A search among crystals of space group I-4m2 for a given volume per atom

To find a crystal among 12 crystals of space group I-4m2 whose volume per atom equals 18.9 Å³ within 0.8 Å³, we calculated the volume per atom candidate by candidate using PET-OMat-S+D3(BJ) in UPET. The known values of the mean atomic mass for the candidates are collected in the following table.

```
candidate   mean atomic mass (u)
AlGa2SbAs2                  73.0
AlGa2N3                     34.7
MgCd2Te3                   105.3
ZnHg2Te3                   141.6
Al2InAs2N                   55.4
LiLaSb2O7                   45.6
Al6GaAs7                    54.0
Cs5SrCaP3                   88.5
Zn5Te3Se2                   86.8
Y2ScInN4                    49.2
Ga3As2N                     62.2
Al2InSbAs2                  73.4
```

For crystals of space group I-4m2, a higher mean atomic mass has mostly been found alongside a larger volume per atom in earlier results, which informed the order in which candidates were examined. We began with Zn5Te3Se2, for which the calculation yields 25.9 Å³. This is above the target, so we turned to a crystal with a lower mean atomic mass, namely Ga3As2N (62.2 u), which gives 18.5 Å³. With agreement within the tolerance, this crystal is the one sought, found after two runs.